**Screening crystals that contain tantalum for a target shear modulus**

Target: a shear modulus of 70.4 GPa, within 4.0 GPa, among 11 crystals that contain tantalum. Each candidate is calculated in turn with PET-OMat-S in UPET. Earlier calculations give the formation energy for every candidate, as listed below.

| candidate | formation energy (eV/atom) |
|---|---|
| TaCu2Ru (P4/mmm) | −0.03 |
| TaCu3Te2S2 (Cmm2) | −0.45 |
| TiTaC (R3m) | −0.61 |
| TaCu (R-3m) | 0.26 |
| ZrTa2N3 (P-6m2) | −1.07 |
| TaAs (I4_1md) | −0.53 |
| Ta3Nb3AsP5 (Cm) | −0.89 |
| TaAlCoNi (P4mm) | −0.42 |
| Ta2CrWN2 (P4mm) | −0.75 |
| TaAlN2 (P-6) | −0.80 |
| TaNb3Sb2As2 (Pmm2) | −0.32 |

Guided by earlier results for crystals that contain tantalum, where a higher formation energy mostly came with a lower shear modulus, the search picks candidates accordingly.

Run 1: ZrTa2N3, with 127.8 GPa. Too high. Moving to a higher formation energy, the next candidate is TaAs (−0.53 eV/atom), which gives 94.7 GPa. A straight line through the last two results puts the target at a formation energy of about −0.13 eV/atom. Of the remaining candidates, TaCu2Ru comes nearest (−0.03 eV/atom), and it gives 68.5 GPa. That matches the target of 70.4 GPa, and the search ends after three runs.